Target: a Young's modulus of 41.63 GPa, within 7.00 GPa, among 9 crystals of space group Cmm2. Candidates are run one by one with SevenNet-l3i5 in SevenNet.

The table lists the mean nearest-neighbour distance of every candidate, taken from earlier calculations.

| candidate | mean nearest-neighbour distance (Å) |
|---|---|
| HfTiNb2O8 | 2.04 |
| HfTiTa2O8 | 2.02 |
| Mg2BiSb3O12 | 2.03 |
| SiGeSn2O8 | 1.89 |
| Nb2WMo3 | 2.75 |
| Si2Ge3Sn2C | 2.27 |
| MnFe2Co8Ni | 2.45 |
| ZrAg2PbTe4 | 2.86 |
| Hf2TiNbO8 | 2.04 |

Guide for crystals of space group Cmm2, from earlier results: a larger mean nearest-neighbour distance mostly comes with a lower Young's modulus.

The first candidate is Hf2TiNbO8. Its Young's modulus comes out at 217.57 GPa. That is too high, so a crystal with a larger mean nearest-neighbour distance is next: Nb2WMo3, at 2.75 Å. It gives 124.43 GPa. The result exceeds the target, so the search moves to a larger mean nearest-neighbour distance: ZrAg2PbTe4 (2.86 Å) yields 9.46 GPa. After three runs, the search stops without a result. The results so far and the rule behind the search put the mean nearest-neighbour distance of the wanted crystal between 2.75 Å and 2.86 Å. No untried candidate lies in that range. The closest result was ZrAg2PbTe4, with 9.46 GPa.